We want to find, among 11 crystals of two elements, a crystal whose mean nearest-neighbour distance is 2.710 Å, allowing 0.040 Å. The mean nearest-neighbour distance is calculated for one candidate after another with PBE in VASP 6.6.1.

We already know the mean atomic mass of all candidates, as follows.

\begin{tabular}{lrr}
\hline
candidate & structure & mean atomic mass (u) \\
\hline
CrSb & zinc blende & 87 \\
Si5Ge7 & P3m1 & 54 \\
CdSb & zinc blende & 117 \\
SiO2 & P4\_2/mnm & 20 \\
Sc2O3 & Pnma & 28 \\
Ni2Ru & antifluorite & 73 \\
Zr8O13 & R-3 & 45 \\
Fe3Pt & Cu3Au type & 91 \\
AgMo & P4/nmm & 102 \\
InSi & zinc blende & 71 \\
Ni4N & P-43m & 50 \\
\hline
\end{tabular}

Among crystals of two elements, a higher mean atomic mass has mostly gone with a larger mean nearest-neighbour distance in earlier results. We use this to decide which candidate to try. Our first choice is InSi. The result is 2.643 Å. That is too low, so we turn to a crystal with a higher mean atomic mass: Ni2Ru, whose mean atomic mass is 73 u. It gives 2.436 Å. Contrary to the rule of thumb, Ni2Ru took us further from the target. The mean atomic mass alone does not decide the outcome, and we carry on. We are below the target, so we move to a higher mean atomic mass and take Fe3Pt (91 u). The result is 2.642 Å. A straight line through the last two results puts the target at a mean atomic mass of about 97 u. Of the remaining candidates, AgMo comes nearest (102 u), and it gives 2.706 Å. The search is complete after four runs, since this crystal meets the requirement.